The aim was to find, among 9 crystals that contain nitrogen, one whose shortest interatomic distance is 2.52 Å to within 0.02 Å, calculating candidates one after another with PBEsol in the unnamed code.

The table gives the known mean atomic mass of every candidate.

| candidate | structure | mean atomic mass (u) |
|---|---|---|
| Ti2N | P4_2/mnm | 36.6 |
| AlN | zinc blende | 20.5 |
| YWN3 | R3c | 63.0 |
| InN | zinc blende | 64.4 |
| Sr3AsN | Pm-3m | 70.4 |
| Sr3SbN | Pm-3m | 79.7 |
| LuN | CsCl type | 94.5 |
| GaN | rock salt | 41.9 |
| Hf3N4 | Fd-3m | 84.5 |

In earlier results for crystals that contain nitrogen, the shortest interatomic distance was mostly larger where the mean atomic mass was higher. The search uses this as a guide.

We started with YWN3, which gives 1.89 Å.

This is too low, so we turned to a crystal with a higher mean atomic mass: Hf3N4, whose mean atomic mass is 84.5 u, gives 2.07 Å.

Since the result is too low, we chose LuN, whose mean atomic mass is higher at 94.5 u, and obtained 2.51 Å.

With this the target of 2.52 Å is met within the tolerance, and this crystal is the answer.